### Searching crystals that contain bismuth for a target effective electron mass

We searched 13 crystals that contain bismuth for an effective electron mass of 0.219 mₑ within 0.050 mₑ, calculating one candidate at a time with PBEsol in VASP. Each candidate's minimum direct gap, from earlier calculations:

```
candidate	structure	minimum direct gap (eV)
Cs3Bi7Se12	Cm	0.550
Ba2Ca2BiPS	I4mm	0.318
Al2Ga5BiO12	R3	2.585
ZnSnBi2O6	R3	3.228
K6BiSbO8	P2	1.305
LiBiO3	C2/m	1.223
KBiO2	R-3m	1.672
KBi4IO6	P6/mmm	1.977
ScBiO3	Pnma	2.815
Ba2ScBiO6	R-3	1.888
ScBiH6	Fm-3m	1.762
Y2ScBiO6	R3	3.200
LaAl2BiO6	I-42m	2.591
```

Among crystals that contain bismuth, a larger minimum direct gap has mostly gone with a larger effective electron mass in earlier results. The choice follows this.

1. First up is Ba2Ca2BiPS: 0.156 mₑ.
2. Since the value is too low, we pick Cs3Bi7Se12 with its larger minimum direct gap (0.550 eV) and obtain 0.204 mₑ.

The target, 0.219 mₑ, is met within tolerance, so the search ends with this crystal after two runs.